# A search of crystals of space group R3m that contain tin for a specified transverse speed of sound

Among 14 crystals of space group R3m that contain tin, one is sought whose transverse speed of sound equals 1.62 km/s within 0.10 km/s. The candidates are calculated one after the other with PET-MAD-S 1.6 in UPET. Already known for all candidates is the mean atomic mass, listed in the table below.

\begin{tabular}{lr}
\hline
candidate & mean atomic mass (u) \\
\hline
Ag3Pd3Sn2 & 110.0 \\
GeSn2Pb & 129.3 \\
Si9Sn & 37.1 \\
Ge2SnN4 & 45.7 \\
Cs2SnBr3Cl3 & 81.2 \\
Si2GeSn2 & 73.2 \\
GeSn2C & 80.5 \\
MgSnAsP & 62.2 \\
CuAgSn & 96.7 \\
Si3Ge4Sn3 & 73.1 \\
GeSnTeSe & 99.5 \\
Si3GeSn2N8 & 36.2 \\
Sn4SeS7 & 64.9 \\
CaSnNCl & 52.1 \\
\hline
\end{tabular}

The choice is guided by earlier results for crystals of space group R3m that contain tin: where the mean atomic mass is higher, the transverse speed of sound mostly takes a smaller value.

Starting with CaSnNCl, the calculated transverse speed of sound is 1.91 km/s. As the value exceeds the target, the next candidate should have a higher mean atomic mass. This is MgSnAsP, at 62.2 u, which gives 2.33 km/s. For MgSnAsP, the result moved in the wrong direction, which shows that the mean atomic mass is not the sole guide. The search is continued. Since the value is too high, a candidate with a higher mean atomic mass is chosen, namely GeSn2C (80.5 u). The calculation gives 2.42 km/s. The result for GeSn2C moved away from the target, contrary to the rule of thumb. The mean atomic mass is therefore not all that determines the result. The search continues. To lower the result, the search moves to a higher mean atomic mass: CuAgSn, with 96.7 u, gives 1.67 km/s. The search is thus complete: this crystal meets the requirement within the tolerance.